# Searching among crystals of space group I4/m for a target band gap

The search covers 11 crystals of space group I4/m, looking for a band gap of 2.470 eV within 0.200 eV. I calculated the band gap for one candidate at a time, with r2SCAN in the unnamed plane-wave code. Here is the formation energy of each candidate, taken from earlier calculations:

| candidate | formation energy (eV/atom) |
|---|---|
| Hf5Se4 | -1.060 |
| Ti5Se4 | -1.186 |
| Sr2ZrPbO6 | -2.748 |
| Ba2AgSbO6 | -1.904 |
| Ca2ZrHfO6 | -3.558 |
| PbTiO3 | -2.545 |
| Ba4PbO5 | -2.431 |
| Sr2TiRuO6 | -2.770 |
| Sr2HfPbO6 | -2.772 |
| Sr2HfSnO6 | -3.076 |
| Zr5Se4 | -1.289 |

A helpful pattern from earlier work on crystals of space group I4/m is that those with a higher formation energy mostly have a smaller band gap. We can use that to decide which candidate to try.

Starting with Sr2HfPbO6, the calculated band gap is 2.946 eV.

This is more than the target, which points toward a higher formation energy. PbTiO3, with -2.545 eV/atom, gives 2.642 eV.

This is close enough to the target of 2.470 eV, so the search ends here, after two runs.